Which of the films that contain zinc has the ionisation energy we want

Here the search runs over 11 films that contain zinc: the aim is an ionisation energy of 5.859 eV, within 0.050 eV, and each candidate is calculated on its own with PBE in CP2K 2026.2. The structures used here come from an earlier relaxation with LDA, a different method from the one used for the values. The table that follows sets out the band gap for each candidate, taken from earlier calculations.

| candidate | crystal structure | film | band gap (eV) |
|---|---|---|---|
| CaZn2Sb2(11-20) | P-3m1 | 4.4 Å | 1.3 |
| ScZnAlO4(11-20) | R3m | 6.4 Å | 3.3 |
| ZnGeAs2(110) | I-42d | 7.9 Å | 0.4 |
| ZnS(11-20) | R3m | 5.6 Å | 2.8 |
| TiZnMoO6(010) | Cm | 3.7 Å | 2.9 |
| MgZn2O3(11-20) | P3m1 | 8.0 Å | 1.8 |
| ZnSe(110) | zinc blende | 7.9 Å | 2.0 |
| ZnCdTeSe(11-20) | R3m | 12.7 Å | 1.2 |
| Zn5Se2S3(11-20) | R3m | 5.7 Å | 2.5 |
| MgZnO2(010) | Cm | 8.1 Å | 2.1 |
| Zn3Cd2Se2S3(11-20) | R3m | 5.9 Å | 2.2 |

Previous results for films that contain zinc suggest a useful rule: where the band gap is larger, the ionisation energy is mostly higher too. The search makes use of this. First up is ZnS(11-20): its ionisation energy comes out at 6.104 eV. Too high, so we turn to a smaller band gap, choosing Zn5Se2S3(11-20) (2.5 eV), which gives 5.885 eV. That settles it: this is the crystal that meets the target of 5.859 eV.